Which of 12 crystals that contain cobalt has a net spin moment per atom of 0.62 μB, within 0.04 μB? We calculate the net spin moment per atom for one candidate at a time. Each run uses PBE in VASP.

We start from known values. The table shows the volume per atom of each candidate, taken from earlier calculations.

```
candidate,structure,volume per atom (Å³)
La2Ga7Co,P-4m2,19.80
FeCo9,P-6m2,10.89
Co2CuO3,I4/mmm,9.85
Tl2CoPd5B2,P4/mbm,15.05
Zr3HfCo2,Fd-3m,18.53
LaInCo3Ni2,P6_3/mmc,15.21
Zr3Co3C5,P6_3/mmc,11.20
Co2NiCu,R-3m,11.15
InCo2Ni,I4/mmm,13.19
Al6CoIr5,Cmmm,13.43
CoIrBi2O6,P4mm,13.25
La2Co17C3,R-3m,12.13
```

The choice is guided by earlier results for crystals that contain cobalt. In those, the volume per atom and the net spin moment per atom mostly move in opposite directions. A larger volume per atom therefore points to a smaller net spin moment per atom.

1. We begin with Co2NiCu, which gives 0.97 μB.
2. Too high. We move to a larger volume per atom and choose InCo2Ni (13.19 Å³). The result is 0.81 μB.
3. A straight line through the last two results puts the target at a volume per atom of about 15.61 Å³. Of the remaining candidates, LaInCo3Ni2 comes nearest, with 15.21 Å³. It gives 0.61 μB.

This is the crystal we were looking for. The search stops here.